# A wanted ionisation energy among films that contain mercury

Task: among 8 films that contain mercury, find one with an ionisation energy of 6.475 eV, within 0.100 eV. The ionisation energy is calculated one candidate at a time with HSE06@PBE in GPAW 26.7.0. The crystal structures were relaxed beforehand with LDA.

The band gap of every candidate is known from earlier calculations and listed below.

```
candidate          crystal structure                     film  band gap (eV)
ZnHg2Te3(010)                      –  13 Å, Te at the surface           1.42
ZnHg2Te2Se(010)                    –  13 Å, Se at the surface           1.13
ZnHg2Te2S(010)                     –   13 Å, S at the surface           0.92
Zn2CdHg2Te5(010)                  Cm                    4.4 Å           2.55
MgHgS2(11-20)                    R3m                    6.1 Å           2.81
Zn3Hg3Cl2F10(100)                  –  10 Å, Cl at the surface           2.00
MgHgSe2(11-20)                  P3m1                    4.3 Å           3.03
ZnHgF4(100)                        –   10 Å, F at the surface           3.44
```

In earlier results on films that contain mercury, band gaps and ionisation energies mostly rise together: a larger band gap, a higher ionisation energy. That guides the choice.

Starting with Zn2CdHg2Te5(010) gives 5.554 eV.

The last result is below the target, so the search moves to a larger band gap. MgHgSe2(11-20), with 3.03 eV, gives 6.489 eV.

That matches 6.475 eV within the tolerance, so this is the crystal.